# Which of the crystals of three elements has the mean nearest-neighbour distance we want?

There are 12 crystals of three elements to choose from, and the target is a mean nearest-neighbour distance of 2.311 Å, within 0.030 Å. Each candidate gets its own PBEsol calculation in GPAW 26.7.0.

Known values of mean atomic mass for all candidates are collected below.

```
candidate  structure  mean atomic mass (u)
NbVO5           P2/m                  32.0
Ni3PtGe4      P4/mmm                  82.7
Mn2AlB2         Cmmm                  31.7
CoMoSi4         R-3m                  44.5
Mg2HfO4         Imma                  41.6
In2NiAu         P2/m                 121.3
AlCu2Au        F-43m                  87.8
NiPt2Ru       P4/mmm                 137.5
AlCo2Ir         Immm                  84.3
Na3AsSe4       I-43m                  57.5
Cd3Os4Si3       C2/m                 118.2
SrRh2P2       I4/mmm                  71.1
```

For crystals of three elements, earlier calculations suggest that the mean nearest-neighbour distance is mostly larger when the mean atomic mass is higher. The choice of candidates follows that trend. Starting with NbVO5, the calculation gives 1.764 Å. Below the target, then. Next in line is AlCu2Au, chosen for its higher mean atomic mass of 87.8 u, and it gives 2.611 Å. A linear estimate aims at a mean atomic mass of about 68.0 u, and SrRh2P2, at 71.1 u, is the nearest candidate remaining. It gives 2.523 Å. Since the value is above the target, Mg2HfO4 follows, its mean atomic mass of 41.6 u being lower. It returns 2.033 Å. Joining the last two results with a straight line points to a mean atomic mass of roughly 58.3 u. That makes Na3AsSe4, with 57.5 u, the next choice. It returns 2.588 Å. A straight line through the last two results puts the target at a mean atomic mass of about 49.6 u. Of the candidates left, CoMoSi4 comes nearest (44.5 u), and it gives 2.311 Å. Done: CoMoSi4 gives 2.311 Å, which meets the target after six runs.